Maximum zone-centre phonon frequency without LO shift of ZnTe (P6_422) as a function of biaxial strain in the (11-20) plane

Using the unnamed code with r2SCAN, we search for the biaxial strain in the (11-20) plane that brings the maximum zone-centre phonon frequency without LO shift of ZnTe (P6_422) to 181.0 cm⁻¹ within 0.5 cm⁻¹. The accessible settings are restricted to -2.4, -1.2, 0, +1.2 and +2.4 %.

The first run, at 0 %, gives 190.4 cm⁻¹. Since the result is too high and a single run fixes no direction, -1.2 % is tried next and gives 198.4 cm⁻¹. The last two results, joined by a straight line, meet the target near +1.4 %. At +1.2 %, the closest available setting, the value is 182.4 cm⁻¹. The direction is right, the step too small. At +2.4 %, further on, the result is 180.1 cm⁻¹. No setting meets the target of 181.0 cm⁻¹. It lies between the results for the neighbours +1.2 % and +2.4 %, both outside tolerance. +2.4 % comes closest, at 180.1 cm⁻¹, and a straight line between the two gives about +1.9 %.

The complete sequence of runs is given in the following table.

```json
[
  {"strain (%)": 0, "max. phonon at Γ, no LO shift (cm⁻¹)": 190.4},
  {"strain (%)": -1.2, "max. phonon at Γ, no LO shift (cm⁻¹)": 198.4},
  {"strain (%)": 1.2, "max. phonon at Γ, no LO shift (cm⁻¹)": 182.4},
  {"strain (%)": 2.4, "max. phonon at Γ, no LO shift (cm⁻¹)": 180.1}
]
```